### Crystals of space group Cmcm: selecting by density

Which of these 8 crystals of space group Cmcm has a density of 19.9 g/cm³, within 0.5 g/cm³? Each candidate is calculated in turn, with LDA in ABINIT.

The mean atomic mass is known for all of them. It is listed below.

```json
[
  {"candidate": "MgSi", "mean atomic mass (u)": 26.2},
  {"candidate": "WB", "mean atomic mass (u)": 97.3},
  {"candidate": "Cu", "mean atomic mass (u)": 63.5},
  {"candidate": "TiSi2", "mean atomic mass (u)": 34.7},
  {"candidate": "PbS", "mean atomic mass (u)": 119.6},
  {"candidate": "SrSi", "mean atomic mass (u)": 57.9},
  {"candidate": "Au", "mean atomic mass (u)": 197.0},
  {"candidate": "Ga", "mean atomic mass (u)": 69.7}
]
```

The choice rests on earlier results for crystals of space group Cmcm. In these, the mean atomic mass and the density mostly rise together.

PbS is calculated first. It gives 8.2 g/cm³. Since the result is too low, the next candidate has a higher mean atomic mass. This is Au, with 197.0 u. Its result: 19.7 g/cm³. That is close enough to 19.9 g/cm³. This crystal is the answer.